For MnCo2 (CdI2 type), the pressure is sought that gives a density of 9.67 g/cm³, with a tolerance of 0.01 g/cm³. All runs use r2SCAN in VASP. The available settings are limited to 0, 2.5, 5 and 7.5 GPa, and each run uses one of these.

First setting: 0 GPa. Result: 9.52 g/cm³. At this stage the result is too low, and pressure raises the density. Setting 2.5 GPa is therefore run next. It gives 9.60 g/cm³. Drawing a straight line through the two latest results puts the target near 4.7 GPa, so the next run is at 5 GPa. It gives 9.67 g/cm³. That lies within the tolerance, and no further runs are needed.

The following table lists the runs in full, in the order in which they were done.

| pressure (GPa) | density (g/cm³) |
|---|---|
| 0 | 9.52 |
| 2.5 | 9.60 |
| 5 | 9.67 |